Selecting, from tin-doped crystals that contain germanium, a crystal of given change in volume per atom

Among 11 tin-doped crystals that contain germanium, one with a change in volume per atom of 2.2 % within 0.1 % is sought. Candidates are calculated one after the other with MACE-MPA-0 using MACE 0.3.16.

Previous calculations have established the distance to the site's neighbours of each candidate. The table below presents these values.

```
candidate,crystal structure,defect,mean distance to neighbours (Å)
TiSiGe,F222,"Sn-doped, cell of 36 atoms",2.826
AlGaGeO5,Pc,"Sn-doped, cell of 32 atoms",2.101
Si3Ge4C,P3m1,"Sn-doped, cell of 32 atoms",2.538
Ga4GeSb2Se,I-42m,"Sn-doped, cell of 40 atoms",2.651
SiGeO4,I4_1md,"Sn-doped, cell of 36 atoms",2.012
Al3Pd4Ge,R3,"Sn-doped, cell of 32 atoms",2.701
Fe2SiGe,P-6m2,"Sn-doped, cell of 36 atoms",2.531
ZnGeAs2,I-42d,"Sn-doped, cell of 32 atoms",2.612
IrGe4,P3_121,"Sn-doped, cell of 30 atoms",2.721
Mo3Ge,Pm-3n,"Sn-doped, cell of 32 atoms",2.835
ZnAg2GeSe4,I-4,"Sn-doped, cell of 40 atoms",2.590
```

As earlier results for tin-doped crystals that contain germanium show, those with a larger distance to the site's neighbours mostly have a smaller change in volume per atom, and this relationship informs the order in which candidates are examined.

Starting with Sn-doped Ga4GeSb2Se, the calculated change in volume per atom is 0.0 %. The result is below the target, which points to a crystal with a smaller distance to the site's neighbours. For Sn-doped SiGeO4, with a distance to the site's neighbours of 2.012 Å, the value obtained is 2.7 %. Linear estimation from the two latest results indicates a distance to the site's neighbours of about 2.130 Å. Of those remaining, Sn-doped AlGaGeO5 (2.101 Å) is the nearest, and it gives 2.3 %. The result matches the target of 2.2 % within the tolerance, so this crystal is identified as the one sought.